### Finding the biaxial strain in the (100) plane at which Li2CO3 (C2/c) reaches a target maximum zone-centre phonon frequency without LO shift

The question: at which biaxial strain in the (100) plane does the maximum zone-centre phonon frequency without LO shift of Li2CO3 (C2/c) reach 1440.4 cm⁻¹, within 0.5 cm⁻¹? We answer it with PBE calculations in Quantum ESPRESSO 7.5. Only -2.25, -1.5, -0.75 and 0 % can be used as settings.

Starting at 0 % gives 1436.9 cm⁻¹. As the first run was made at an end of the range and fell short, there is just one direction left to explore. Trying -0.75 % gives 1440.6 cm⁻¹. Close enough. The search stops after two runs. For exactly 1440.4 cm⁻¹, interpolation gives a setting of about -0.709 %.